At which pressure does the band gap of Ba2ZrSnO6 (P4/mmm) reach 3.14 eV, within 0.04 eV? We answer this with PBE calculations in FLEUR MaX-R8.1. Keep in mind that runs are possible only at 0, 3, 6 and 12 GPa.

The first run, at 0 GPa, gives 2.93 eV. The first run used a setting at one end of the range, and its value came out too low. That leaves only settings on one side, so the next run uses 3 GPa, which gives 3.15 eV. With this, we are within the tolerance of the target, and no further runs are needed.